For Cs2O (R-3m), we look for the thickness of a film with (11-20) faces that brings the band gap to 0.61 eV, allowing a tolerance of 0.01 eV. Each run is a calculation with PBE+D3(BJ) in VASP. The geometry of each crystal comes from an earlier relaxation with PBE. The calculations are limited to a fixed set of settings, namely 4.3, 6.4, 8.5 and 10.7 Å, and no values in between are available.

At 10.7 Å, the starting point, the result is 0.55 eV. The first run used a setting at one end of the available range, and its value came out too low. Only settings on one side remain, so the next run uses 8.5 Å. It gives 0.61 eV. This is within the tolerance, and the search is complete after two runs.